**The density of states near the Fermi level of ZrWSi (P-62m) as a function of the share of Zr replaced by V**

Calculations with PBE in GPAW are used to find a share of Zr replaced by V for ZrWSi (P-62m). At that setting, the density of states near the Fermi level should equal 0.750 states/eV per atom within 0.030 states/eV per atom. The crystal structures had been relaxed beforehand with r2SCAN. The choice of setting is limited. A run can be made at 0, 33.3, 66.7 and 100 % only.

A first calculation at 66.7 % yields 0.599 states/eV per atom. The result lies too low. A single run cannot tell us the direction. A second run at 0 % gives 0.821 states/eV per atom. A straight line through the two latest results suggests about 21 %. Since 33.3 % is the nearest setting, we run there. It gives 0.695 states/eV per atom. Neither 0 % nor 33.3 % gives a result within the tolerance, although the target of 0.750 states/eV per atom lies between them. No other setting lies in between. The closest result is 0.695 states/eV per atom, from 33.3 %. A straight line between the two points meets the target near 19 %.